**Looking for a target band gap among crystals that contain silver**

The goal: among 13 crystals that contain silver, find a band gap of 0.89 eV. Within 0.10 eV is fine. The band gap comes from HSE06, run in VASP, candidate by candidate. The table lists the mean atomic mass for each candidate. We have those numbers already.

\begin{tabular}{lrr}
\hline
candidate & structure & mean atomic mass (u) \\
\hline
Cu2AgPSe4 & I-42m & 72.73 \\
MgAg2SnTe4 & I-42m & 108.64 \\
AgNbO3 & P4mm & 49.75 \\
ScAg2BiS4 & P2/m & 74.74 \\
AlGaAg2O4 & P-6m2 & 47.06 \\
YAgO2 & P6\_3/mmc & 57.19 \\
ZnCuAgSiS4 & I-4 & 49.14 \\
Mg2AlAgS4 & I-4 & 38.96 \\
GaAgHg2Se2S2 & Fmm2 & 100.10 \\
ScInAg2S4 & P222\_1 & 62.97 \\
Ca2InAgSe4 & I-42m & 77.34 \\
CdAg2SnTe4 & I-42m & 119.66 \\
Li2AgPSe4 & I-42m & 58.58 \\
\hline
\end{tabular}

For crystals that contain silver, a higher mean atomic mass mostly goes with a smaller band gap. That is what earlier results show. So it guides our choice. For AlGaAg2O4, the band gap is 2.38 eV. That's our starting point. Too high. So next we want a higher mean atomic mass. That's Ca2InAgSe4, at 77.34 u. It gives 2.32 eV. The value is too high, so we move to a higher mean atomic mass. We take MgAg2SnTe4 (108.64 u) and get 0.88 eV. That is close enough to 0.89 eV. We are done after three runs.